## Share of Hf replaced by In as a control on the lattice parameter a of HfSe2 (CdI2 type)

For HfSe2 (CdI2 type), we search for the share of Hf replaced by In that yields a lattice parameter a of 3.760 Å within 0.002 Å, running r2SCAN+D3(BJ) calculations in VASP. Only the settings 0, 5.56, 11.11 and 25 % enter the calculations, so the answer must come from among them.

A first run at 25 % returns 3.781 Å.

With the first run at the edge of the range and its value too high, every remaining candidate lies on one side. The search turns to 11.11 % and obtains 3.759 Å.

This meets the target of 3.760 Å within the tolerance, so no further runs are needed.